This search sought the strain along [0001] under uniaxial stress giving AlInAs2 (R3m) a minimum direct gap of 1.31 eV, within 0.01 eV. All runs used HSE06@PBE with GPAW. All structures were taken from prior relaxations with r2SCAN. Runs were possible only at -3, -2, -1 and 0 %.

A first calculation at 0 % returned 1.24 eV. The search opened at an extreme setting. The value there was under the target, so the next run moved inward to -1 %, which yielded 1.31 eV. This was close enough to 1.31 eV to end the search. In total it took two runs.